Question: which of 12 crystals of space group R-3 has a formation energy of -1.74 eV/atom, within 0.07 eV/atom? The formation energy is calculated with SevenNet-l3i5+D3(BJ) in SevenNet 0.13.0, one candidate at a time. Earlier calculations give the mean nearest-neighbour distance of each candidate:

```json
[
  {"candidate": "Ba2Zr2Ti3O12", "mean nearest-neighbour distance (Å)": 2.013},
  {"candidate": "Al3GaO6", "mean nearest-neighbour distance (Å)": 1.871},
  {"candidate": "Li8HfO6", "mean nearest-neighbour distance (Å)": 1.924},
  {"candidate": "KSbO3", "mean nearest-neighbour distance (Å)": 2.131},
  {"candidate": "Ba2Hf7O16", "mean nearest-neighbour distance (Å)": 2.125},
  {"candidate": "La2ScAlO6", "mean nearest-neighbour distance (Å)": 2.034},
  {"candidate": "Li8ZrO6", "mean nearest-neighbour distance (Å)": 1.926},
  {"candidate": "MgSiO3", "mean nearest-neighbour distance (Å)": 1.818},
  {"candidate": "Ba2Hf7S16", "mean nearest-neighbour distance (Å)": 2.574},
  {"candidate": "Na2NbSbO6", "mean nearest-neighbour distance (Å)": 2.060},
  {"candidate": "Ba2Hf7Se16", "mean nearest-neighbour distance (Å)": 2.706},
  {"candidate": "RbSbF6", "mean nearest-neighbour distance (Å)": 2.050}
]
```

For crystals of space group R-3, mean nearest-neighbour distance and formation energy mostly rise together: a larger mean nearest-neighbour distance, a higher formation energy. This guides which candidate comes next. Starting with Ba2Hf7Se16 gives a formation energy of -1.37 eV/atom. Too high. Next is a crystal with a smaller mean nearest-neighbour distance, Ba2Hf7S16 at 2.574 Å. Result: -1.75 eV/atom. This is the crystal searched for. The search ends.